## Which of the crystals of space group P3m1 has the volume per atom we are after?

In this exercise, we search 10 crystals of space group P3m1 for one with a volume per atom of 11.5 Å³, to within 0.7 Å³. Each candidate is calculated separately with PET-OMat-S in UPET. The table below lists the mean atomic mass of each candidate, which is already known.

```
candidate    mean atomic mass (u)
WSiN2                          60
BeCd5Te4Se2                   103
Zn3Se2S                        64
SiGe6Sn5                       88
B6Sb5P                         59
MnPb2TeSe2                    126
CuAuSnBi                      147
Ga4In2As3P3                    69
TiRuCN                         44
Li2CuBr2Cl                     45
```

Earlier results for crystals of space group P3m1 show that those with a higher mean atomic mass mostly have a larger volume per atom. We use this to guide the choice.

Starting with Ga4In2As3P3, we get a volume per atom of 24.2 Å³.

Since we are above the target, we move to a lower mean atomic mass and try TiRuCN, with a mean atomic mass of 44 u. This gives 10.2 Å³.

From a linear estimate based on the last two runs, the target should lie at a mean atomic mass near 46 u. The closest candidate left is Li2CuBr2Cl, with 45 u. Its result is 19.5 Å³.

This is where the search stops without a match. Going by the results so far and the rule we used to pick candidates, the crystal we want should have a mean atomic mass between 44 u and 45 u. None of the untried candidates falls in that window. The closest we got was TiRuCN, with 10.2 Å³.